The question now is at which strain along [0001] under uniaxial stress the uniaxial stress of PbClF (P6_3/mmc) reaches 0.19 GPa, to within 0.04 GPa. I answer it with PET-MAD-S 1.6 calculations in UPET. My calculations are limited to the following settings: -1, -0.5, +0.5 and +1 %.

The first run, at −0.5 %, gives −0.18 GPa.

The current result is too low. I use the fact that more stretching needs more tensile stress, so +1 % is the natural next step. It gives 0.36 GPa.

Drawing a straight line through the last two results, I expect the target near +0.53 %. I take the closest available setting, +0.5 %, and get 0.18 GPa.

This is near enough to 0.19 GPa, and the search is finished.